### Search over biaxial strain in the (10-10) plane for a set density of InCuSe2 (R3m)

The question is which biaxial strain in the (10-10) plane brings the density of InCuSe2 (R3m) to 5.55 g/cm³, within 0.01 g/cm³. Calculations with MACE-MPA-0 in MACE answer it. The set of possible settings is limited to -2.25, -1.5, -0.75 and 0 %.

The search starts at -2.25 %. The result is 5.67 g/cm³. The value so far is too high. It is known that stretching a crystal usually lowers its density. This points to -1.5 %. The run there gave 5.62 g/cm³. Fitting a straight line to the last two points puts the target at about -0.45 %. The run at -0.75 %, the nearest option, gives 5.58 g/cm³. A straight line through the last two results points to roughly -0.19 %. The next run uses 0 %, the nearest setting. It yields 5.53 g/cm³. The search ends without a match. The target of 5.55 g/cm³ lies between the results for -0.75 % and 0 %. Both results fall outside the tolerance. 0 % comes closest, with 5.53 g/cm³. Linear interpolation puts the target at about -0.30 %.